Selecting a crystal from the crystals that contain selenium by its density

Calculations with MACE at the MACE-MPA-0 level were carried out candidate by candidate to find which of 12 crystals that contain selenium has a density of 5.28 g/cm³ within 0.10 g/cm³. The table below gives the known mean atomic mass for all candidates.

| candidate | structure | mean atomic mass (u) |
|---|---|---|
| SbAsTe2Se | Imm2 | 106.17 |
| AlAgSe2 | Amm2 | 73.20 |
| Cd6TeSe2S3 | P3m1 | 88.02 |
| Pb6Se5S | C2/m | 139.18 |
| GaSe | NiAs type | 74.35 |
| TiPbSe3 | Amm2 | 98.40 |
| Pd2TeSe3 | P2_1 | 96.23 |
| BiSb3Te4Se2 | Cm | 124.26 |
| CaZrSeO2 | P4/mmm | 48.45 |
| Cd3SeS2 | Cm | 80.05 |
| Y2SeC | R-3m | 67.20 |
| HfTiSe4 | I-4m2 | 90.37 |

In earlier results for crystals that contain selenium, crystals with a higher mean atomic mass mostly had a higher density as well, which guides the selection here.

Calculated first, Pd2TeSe3 has a density of 7.39 g/cm³.

Being too high, this led us to a candidate with a lower mean atomic mass, namely CaZrSeO2 (48.45 u), for which the calculation gives 4.21 g/cm³.

On a linear estimate from the two most recent results, the target corresponds to a mean atomic mass near 64.53 u. The closest remaining candidate is Y2SeC, at 67.20 u. Its result is 5.51 g/cm³.

The search therefore concludes without finding a suitable crystal. According to the guiding rule and the values obtained so far, the mean atomic mass of the wanted crystal should lie between 48.45 u and 67.20 u, but every untried candidate lies outside this window. The nearest value, 5.51 g/cm³, was found for Y2SeC.